## A search among crystals that contain zirconium for a given elastic constant C11

Among 12 crystals that contain zirconium, one with an elastic constant C11 of 425.3 GPa, within 10.0 GPa, is sought. Candidates are calculated one at a time with PET-OMat-S in UPET.

The following table gives, for each candidate, the formation energy obtained in earlier calculations.

\begin{tabular}{lrr}
\hline
candidate & structure & formation energy (eV/atom) \\
\hline
ZrCu & CsCl type & -0.1196 \\
TbYZr2Cu4Ru4 & P3m1 & -0.2481 \\
ZrAlC2 & P4/mmm & -0.0377 \\
ZrNbCN & P3m1 & -1.0528 \\
ZrInFeCo & F-43m & -0.1609 \\
ScZrPt4 & F-43m & -0.8978 \\
Zr4As4C & I4/mmm & -0.4406 \\
ZrAg & P4/nmm & -0.1377 \\
ZrTa4N5 & P-6m2 & -1.2548 \\
Zr2FePd3 & R-3m & -0.4417 \\
ZrV4N5 & R-3m & -1.1332 \\
Zr2Nb4C3 & P-3m1 & -0.5334 \\
\hline
\end{tabular}

For crystals that contain zirconium, earlier results show that a higher formation energy mostly goes with a lower elastic constant C11, and this guides the choice.

For ZrAg, the first candidate, the elastic constant C11 comes out as 132.3 GPa. This result is too low, so a crystal with a lower formation energy is taken next: ZrV4N5, with a formation energy of -1.1332 eV/atom. It gives 384.0 GPa. The result is too low, which points to a lower formation energy. The next candidate is therefore ZrTa4N5, with a formation energy of -1.2548 eV/atom, and it gives 576.8 GPa. No untried candidate has a formation energy between -1.2548 eV/atom and -1.1332 eV/atom, the interval indicated by the results and by the rule guiding the search. The search therefore stops, with the 384.0 GPa of ZrV4N5 as the nearest result.